In this exercise, the minimum direct gap of 11 crystals that contain bismuth is calculated one candidate at a time, using rVV10 in the unnamed plane-wave code, until one comes within 0.050 eV of 0.475 eV. Earlier calculations give the formation energy of each candidate, as listed in the table below.

```
candidate    structure  formation energy (eV/atom)
SnBiSbTe4         R-3m                       -0.21
InBiS3             R3m                       -0.57
BiTeI           P6_3mc                       -0.53
GeBiSbS4           R3m                       -0.39
GeBi2Te4          R-3m                       -0.19
TaPb2BiO6         Pmm2                       -1.86
Y2Bi2Te3S3          Pm                       -1.02
Ba2NbBiO6         Pmm2                       -2.59
In2Bi2Te3S3         Pm                       -0.36
InBiTe2Se          R3m                       -0.29
BiSb3Te2Se4         Cm                       -0.24
```

Among crystals that contain bismuth, a higher formation energy has mostly gone with a smaller minimum direct gap in earlier results. This helps us decide which candidate to try.

For SnBiSbTe4, the first candidate, the calculated minimum direct gap is 0.234 eV. To bring the value up, we pick a crystal with a lower formation energy: BiTeI, at -0.53 eV/atom. This gives 1.062 eV. A straight line through the last two results puts the target at a formation energy of about -0.30 eV/atom. Of the remaining candidates, InBiTe2Se comes nearest (-0.29 eV/atom), and it gives 0.471 eV. This is the crystal we were looking for, so the search stops here.